# Looking for the right elastic constant C33 among crystals of space group P3m1

Which of 11 crystals of space group P3m1 has an elastic constant C33 of 64.8 GPa, within 10.0 GPa? To find out, we calculate the elastic constant C33 with PET-OMat-S in UPET 0.3.1, one candidate at a time. The table below collects the volume per atom of each candidate, taken from earlier calculations.

```
candidate    volume per atom (Å³)
Ga3In3Sb2P4                26.631
InCuPd2                    16.414
ZrSi5C6                    11.447
CuAuI2                     31.182
Cr2W2PN3                   10.259
MnCrSeS                    16.636
Be2HgTe2S                  23.721
CoRh                       12.707
Zn3Te2S                    26.360
V3Al2WC2                   12.410
Mn5Co9                     10.482
```

Among crystals of space group P3m1, a larger volume per atom has mostly gone together with a lower elastic constant C33 in earlier results. That helps decide which candidate to try.

First up is MnCrSeS, and its elastic constant C33 is 80.5 GPa.

The value lies above the target. A crystal with a larger volume per atom should help, so Be2HgTe2S (23.721 Å³) is next, giving 122.7 GPa.

With Be2HgTe2S, the value moved away from the target rather than toward it. The volume per atom is a guide, not the whole answer, so we carry on. Since the value lies above the target, we choose Zn3Te2S for its larger volume per atom, 26.360 Å³. Its result is 97.2 GPa.

Drawing a straight line through the last two points suggests a volume per atom of roughly 29.713 Å³. The nearest remaining candidate is CuAuI2 (31.182 Å³), which gives 67.2 GPa.

This is the crystal we were looking for.